This part of the data set looks for a crystal among 14 crystals of four elements whose effective electron mass is 0.60 mₑ, to within 0.02 mₑ. Candidates are calculated one after the other with RPBE in SIESTA. The table below shows the band gap of every candidate, as known from earlier calculations.

```
candidate   structure  band gap (eV)
Mg2ZrTiO6        Amm2            3.2
RbPb2PBr2       P-6m2            0.4
K2CuBiBr6       Fm-3m            0.7
YAlGaN3          Imm2            1.2
BeCd3Se2S2       P3m1            1.2
GaCuSeS            Cc            0.4
Sr3ZrHf2O9       Cmmm            3.5
Na2TaNbO6          R3            2.5
Ba2Hf2S3O3       Fmmm            0.9
BaSrTi2O6      P4/mmm            1.7
KHf2BiO6         Pmm2            2.9
ZnAl4CdO8       F-43m            3.1
CdPbTeSe         P3m1            0.7
BaSrZr2O6        Amm2            3.1
```

Since earlier results for crystals of four elements show that those with a larger band gap mostly also have a larger effective electron mass, the band gap served as a guide in choosing the next candidate.

For KHf2BiO6, the first crystal tried, the result is 1.30 mₑ. That result is too high, so the next candidate is a crystal with a smaller band gap: RbPb2PBr2, whose band gap is 0.4 eV. It gives 0.21 mₑ. The result is too low. A crystal with a larger band gap is chosen next, namely BaSrTi2O6, with 1.7 eV, and the calculation gives 0.61 mₑ. That result matches the target of 0.60 mₑ, so this crystal is the one that was sought.